The task is to pick, from 12 crystals of space group P-6m2, a crystal whose density is 3.87 g/cm³, give or take 0.30 g/cm³. Each candidate is calculated in turn with PBE+D3(BJ), using VASP 6.6.1.

To guide the search, we can use the mean atomic mass, which is known for all candidates. Here it is:

```
candidate   mean atomic mass (u)
InAu2HgSn                 165.61
HfMo3S8                    60.24
InB7N8                     18.91
Ti3MoS8                    41.34
CaScH2N                    20.21
NbSbAs2I2                 103.05
VW2MoSe8                   95.53
AlB2N3                     15.10
VCrS4                      38.53
MgHgSe2                    95.71
YPTe2Se2                   88.84
TaBi2SbBr2                146.75
```

Let us use what is already known about crystals of space group P-6m2. For these crystals, earlier results show that a higher mean atomic mass mostly comes with a higher density, and this helps us decide which candidate to try. We start with InB7N8, whose density comes out as 2.92 g/cm³. Too low. So the next pick has a higher mean atomic mass. Ti3MoS8, with 41.34 u, gives 3.82 g/cm³. Because this result is within the tolerance, this crystal is the one we were looking for.